Calculations with PBEsol, carried out in VASP 6.6.1, were used to determine the biaxial strain in the (100) plane at which the mean nearest-neighbour distance of GaAlN2 (Pmn2_1) equals 1.9153 Å within 0.0020 Å. The search is restricted to the computed settings, namely -3, -1.5, 0, +1.5 and +3 %.

The search begins at -3 %, where the result is 1.8782 Å. As stretching a crystal usually moves its atoms apart, and the value obtained so far was too low, the search continued with -1.5 %. The result was 1.8901 Å. A straight line through the last two runs reaches the target at about +1.7 %. The nearest available setting is +1.5 %, which gives 1.9152 Å. With this result the target of 1.9153 Å is met within the tolerance, and the search ends.